At which biaxial strain in the (0001) plane does the band gap of AlGaSbAs (R3m) reach 0.26 eV, to within 0.01 eV? Calculations with PBE in CP2K answer this. Runs are possible only at -2, -1, 0, +1 and +2 %.

A first run is made at 0 %. It gives 0.20 eV. That is too low, and one run does not show which way to go. A second run at +1 % gives 0.17 eV. Drawing a straight line through the last two results puts the target near -2.0 %. At -2 %, the nearest available, the value is 0.26 eV. This is close enough, and the search ends.